This entry searches 10 crystals that contain lanthanum for one whose maximum zone-centre phonon frequency without LO shift is 329 cm⁻¹ to within 30 cm⁻¹. Candidates are calculated one after another with PBEsol, using VASP 6.6.1.

The mean atomic mass of every candidate is already known and is listed below.

| candidate | structure | mean atomic mass (u) |
|---|---|---|
| LaI3 | P6_3/m | 129.9 |
| LaIn3 | Cu3Au type | 120.8 |
| La2ZnSiO6 | P4/mmm | 46.7 |
| LaMg2Te3F | P-6m2 | 84.2 |
| NaLaHf2O6 | I-42m | 61.5 |
| LaRuC | P4/nmm | 84.0 |
| K3LaBr6 | Fm-3m | 73.6 |
| LaAgTeO | P3m1 | 97.6 |
| La2O3 | R-3c | 65.2 |
| Na3CaLaSe4 | P-43m | 62.6 |

Within crystals that contain lanthanum, previous results suggest that a higher mean atomic mass usually comes with a lower maximum zone-centre phonon frequency without LO shift, so the mean atomic mass serves as a guide.

First to be calculated is LaI3, which comes out at 122 cm⁻¹. As the result is too low, the search moves to a lower mean atomic mass and takes LaIn3 (120.8 u), which comes out at 146 cm⁻¹. By a linear estimate from the last two results, the target corresponds to a mean atomic mass near 51.4 u. The closest remaining candidate is La2ZnSiO6 (46.7 u), which yields 891 cm⁻¹. A linear estimate through the previous two points places the target at a mean atomic mass near 102.6 u. Of the untried candidates, LaAgTeO with 97.6 u lies closest and comes out at 336 cm⁻¹. The result lies within the allowed deviation from the target, and this crystal ends the search.